A volume per atom of 23.29 Å³, within 0.50 Å³, is the target for a search among 10 crystals that contain arsenic. The calculations use PBEsol in VASP, one candidate after another. The table lists the known mean atomic mass of every candidate.

```json
[
  {"candidate": "Al2Ga3Sb4As (Cm)", "mean atomic mass (u)": 82.51},
  {"candidate": "Ga4SbAsN2 (P3m1)", "mean atomic mass (u)": 62.95},
  {"candidate": "Al2In2AsP3 (Fmm2)", "mean atomic mass (u)": 56.43},
  {"candidate": "Y2AsBr3 (P4/mmm)", "mean atomic mass (u)": 82.07},
  {"candidate": "GaCdAsSe (R3m)", "mean atomic mass (u)": 84.01},
  {"candidate": "Ga4SbAsP2 (P-42m)", "mean atomic mass (u)": 67.19},
  {"candidate": "Ba2ZrHfAs4 (P4mm)", "mean atomic mass (u)": 105.51},
  {"candidate": "Ga2In4Sb3As3 (Cm)", "mean atomic mass (u)": 99.06},
  {"candidate": "Al3AsP2 (I-4m2)", "mean atomic mass (u)": 36.30},
  {"candidate": "AsP2N5 (Cm)", "mean atomic mass (u)": 25.86}
]
```

The search is guided by a trend seen in earlier results for crystals that contain arsenic: where the mean atomic mass is higher, the volume per atom is mostly larger as well.

For the first candidate, Ba2ZrHfAs4, the volume per atom comes out as 29.84 Å³. Since the value lies above the target, Y2AsBr3 is chosen next for its lower mean atomic mass of 82.07 u. It yields 29.61 Å³. This is too high, so the next candidate has a lower mean atomic mass: Al2In2AsP3, at 56.43 u. It gives 23.37 Å³. Its result meets the target of 23.29 Å³ within the tolerance, and the search among the crystals ends.